## A crystal with a wanted band gap among crystals that contain silicon

Suppose a band gap of 5.72 eV is required, within 0.20 eV. Which of 14 crystals that contain silicon provides it? We calculate candidates one at a time, using Quantum ESPRESSO with PBE. Before these calculations, all structures were relaxed with a different method, PBEsol. The candidates, with their known mean atomic mass, are:

```
candidate          mean atomic mass (u)
Ba2Si3Ge (Imm2)                   71.92
HfSiC2 (R3m)                      57.65
SiO2 (P4_32_12)                   20.03
SiGe (P6_3/mmc)                   50.36
LaRu3Si2 (P6/mmm)                 83.05
Zr2SiGeO8 (P-4m2)                 34.26
ZrHf2SiO8 (I-4m2)                 50.36
MgScPtSi (P6_3mc)                 73.11
Mg3ZnSi4O12 (C2)                  22.13
TiPt4Si3 (Pm)                    114.06
Ti4AlSiC2 (Pm)                    33.82
Co3PtSi3Ge (Pm)                   66.10
ZrTiSi2O8 (P1)                    26.94
SiGe (Ama2)                       50.36
```

Earlier results for crystals that contain silicon show that those with a higher mean atomic mass mostly have a smaller band gap. This guides the choice of the next candidate.

We begin with Mg3ZnSi4O12 and obtain 4.26 eV. Too low, then. Next is SiO2, whose mean atomic mass of 20.03 u is lower, and it yields 5.62 eV. The search ends with SiO2 at 5.62 eV, after two runs.